At which strain along [0001] under uniaxial stress the transverse strain of NbC (WC type) reaches -0.566 %, within 0.060 %, is determined below by a series of SevenNet-0 calculations in SevenNet 0.13.0. The available runs are restricted to the settings -1.6, -0.8, +0.8 and +1.6 %.

Starting at -1.6 %, the calculation returns 0.598 %.

The last value was too high. Because a crystal that is stretched in one direction usually shrinks across it, the search continued at -0.8 %, where the value is 0.298 %.

The last two results, joined by a straight line, reach the target at roughly +1.50 %. At +1.6 %, the nearest available setting, the result is -0.576 %.

This meets the target within the tolerance, and the search is concluded.